**Picking a crystal by its density from crystals that contain bromine**

I look among 11 crystals that contain bromine for one with a density of 5.00 g/cm³, within 0.07 g/cm³. Each candidate is calculated separately with PET-MAD-S 1.6 in UPET. The mean atomic mass of each candidate is already known and listed below.

| candidate | structure | mean atomic mass (u) |
|---|---|---|
| KBr2Cl | P4/mmm | 59 |
| RbBr2F | P4/mmm | 66 |
| Cs2SnI4BrCl | I4mm | 112 |
| Na3BrCl2 | Immm | 37 |
| Cs2GePbBr6 | P4/mmm | 103 |
| RbGeIBr2 | P4/mmm | 89 |
| K2GeSnBr6 | Pm | 75 |
| K2IBr | P4/mmm | 71 |
| Y2Br3Cl3 | Pm | 65 |
| Rb3BrCl2 | P-6m2 | 68 |
| CsCdI2Br | Pmmm | 116 |

Earlier results for crystals that contain bromine show that those with a higher mean atomic mass mostly have a higher density. I use this to choose the next candidate.

My first calculation is for Cs2GePbBr6, which gives 4.46 g/cm³. This is too low, so I take a crystal with a higher mean atomic mass next: CsCdI2Br, whose mean atomic mass is 116 u. It gives 4.95 g/cm³. It matches the target of 5.00 g/cm³ within the tolerance, so this is the crystal I was looking for.